### Selecting from crystals that contain cadmium by band gap

Question: which of 13 crystals that contain cadmium has a band gap of 1.91 eV, within 0.10 eV? The band gap is calculated for one candidate at a time with HSE06 in VASP 6.6.1. Before these calculations, each structure was relaxed with PBE. The mean atomic mass is already known for each candidate:

```
candidate    structure  mean atomic mass (u)
MgZn3Cd2O6        P3m1                 45.10
ZnCdO2           P-4m2                 52.45
Mg3Cd3Se2S4       P3m1                 58.03
MgCdHg2Te3S         Pm                119.09
Cd5Te4S            R3m                110.45
Zn2Cd2SeS3          Pm                 66.34
CdHgS2           P-4m2                 94.28
Mg3ZnCdO5         P2/m                 33.07
CdSnSeS         P4/mmm                 85.54
Cd3TeSeS          P3m1                 95.98
MgCdPb2O6           R3                 64.71
Cd3SeS2           P3m1                 80.05
Mg6ZnCd3O10         Pm                 35.42
```

For crystals that contain cadmium, mean atomic mass and band gap have mostly moved in opposite directions in earlier results: a higher mean atomic mass, a smaller band gap. Candidates are picked accordingly.

First candidate: Mg3ZnCdO5, with a band gap of 3.62 eV.

Since the value is above the target, CdSnSeS follows, with its higher mean atomic mass of 85.54 u. It gives 0.00 eV.

A straight line through the last two results puts the target at a mean atomic mass of about 57.86 u. Nearest among those left: Mg3Cd3Se2S4 (58.03 u), giving 2.70 eV.

Linear estimate from the last two results: mean atomic mass about 66.08 u. Closest remaining candidate Zn2Cd2SeS3 (66.34 u) gives 1.95 eV.

The target was 1.91 eV, and this crystal meets it. Search stopped after four runs.